Ca2Ta2O7 (Fd-3m): mean nearest-neighbour distance against biaxial strain in the (111) plane

Search for the biaxial strain in the (111) plane that brings the mean nearest-neighbour distance of Ca2Ta2O7 (Fd-3m) to 2.0464 Å, within 0.0010 Å, using PBEsol calculations in VASP. The available settings are -0.75, 0, +0.75 and +1.5 %. No runs are possible between or beyond them.

Starting at 0 % gives 2.0508 Å.

The result is too high, and stretching a crystal usually moves its atoms apart. Moved to -0.75 % accordingly, which gives 2.0439 Å. Search ended without a match. The target (2.0464 Å) falls between the results for -0.75 % and 0 %, which are adjacent settings, yet both are outside tolerance. -0.75 % comes nearest with 2.0439 Å. Linear interpolation puts the target at roughly -0.48 %.